The biaxial strain in the (001) plane at which Sr2SnO4 (I4/mmm) reaches a target minimum direct gap

We look for the biaxial strain in the (001) plane that brings the minimum direct gap of Sr2SnO4 (I4/mmm) to 4.958 eV within 0.020 eV, using HSE06@PBE in GPAW 26.7.0. The calculations start from structures already relaxed with r2SCAN. The set of possible settings consists of -2, -1, 0, +1 and +2 % and nothing in between.

The first run, at 0 %, gives 4.856 eV. The value is too low. A single run cannot show the direction, so a second run at -2 % follows and gives 5.079 eV. The last two runs, joined by a straight line, reach the target near -0.9 %. The run at -1 %, the nearest setting, returns 4.966 eV. The result meets the target 4.958 eV within the tolerance, and we stop here after three runs.